Using biaxial strain in the (001) plane to adjust the minimum direct gap of Mo4Te3SeS4 (Pm)

The question is this. At which biaxial strain in the (001) plane does the minimum direct gap of Mo4Te3SeS4 (Pm) reach 1.13 eV, within 0.01 eV? We answer it with calculations using r2SCAN in VASP 6.6.1. A different method, r2SCAN+D3(BJ), was used to relax the structures first. The available settings are limited to -0.5, 0, +0.5 and +1 %. Other settings cannot be computed.

We start at 0 %. The result is 1.17 eV. The result is too high, but one point alone does not show the direction. A second run at +0.5 % gives 1.13 eV. We are now within the tolerance, and the search is complete.